# Search for a specified density of states near the Fermi level among crystals of three elements

This memo describes a search among 12 crystals of three elements for one with a density of states near the Fermi level of 0.989 states/eV per atom, within 0.030 states/eV per atom. Candidates are calculated one by one with LDA in FLEUR. The calculations were performed on structures that had been relaxed beforehand with rVV10. The mean atomic masses of the candidates are known beforehand and are tabulated below.

| candidate | structure | mean atomic mass (u) |
|---|---|---|
| RePBr | P-6m2 | 99.03 |
| NbSbSe4 | P-6m2 | 88.43 |
| Ga2Ge2Te5 | P-3m1 | 102.52 |
| Ga2CoS4 | P-3m1 | 46.66 |
| TiTeS | P-6m2 | 69.18 |
| Sb2As2S3 | R-3m | 69.93 |
| TaNbS4 | P-6m2 | 67.02 |
| CrGa2S4 | P-3m1 | 45.67 |
| NbSn2S6 | P-3m1 | 58.08 |
| V2Ge2Te5 | P-3m1 | 98.35 |
| IrOsSe4 | P2/m | 116.39 |
| HfVS4 | P-3m1 | 59.61 |

For crystals of three elements, earlier results indicate that the density of states near the Fermi level is mostly higher where the mean atomic mass is higher. This trend is used to select the next candidate.

Starting with CrGa2S4, the calculation yields a density of states near the Fermi level of 0.589 states/eV per atom.

To raise the result, the next crystal has a higher mean atomic mass: Sb2As2S3, at 69.93 u. Its calculation gives 0.157 states/eV per atom.

Contrary to the rule of thumb, the result for Sb2As2S3 is further from the target than before. This shows that the mean atomic mass is not all that matters, and the search goes on. Since the result falls short of the target, the next candidate should have a higher mean atomic mass. This is IrOsSe4 (116.39 u), which gives 1.006 states/eV per atom.

This crystal meets the target of 0.989 states/eV per atom within the tolerance and is the one sought.